Finding the right strain along [001] under uniaxial stress for a chosen uniaxial stress in Ba2SrTi3O9 (P4/mmm)

The aim is to find the strain along [001] under uniaxial stress that gives Ba2SrTi3O9 (P4/mmm) a uniaxial stress of -2.111 GPa, within 0.300 GPa. This is worked out with a series of calculations using r2SCAN in the unnamed plane-wave code. Only -1, -0.5, +0.5 and +1 % are available as settings for the runs.

The first run, at -1 %, gives -2.809 GPa.

The value so far is too low. Since more stretching needs more tensile stress, the next setting to try is -0.5 %, which gives -1.368 GPa.

The search ends without a match. Settings -1 % and -0.5 % sit next to each other and bracket the target of -2.111 GPa, but both results miss it by more than the tolerance. Of the two, -1 % comes closer, with -2.809 GPa. Drawing a straight line between them puts the target at roughly -0.76 %.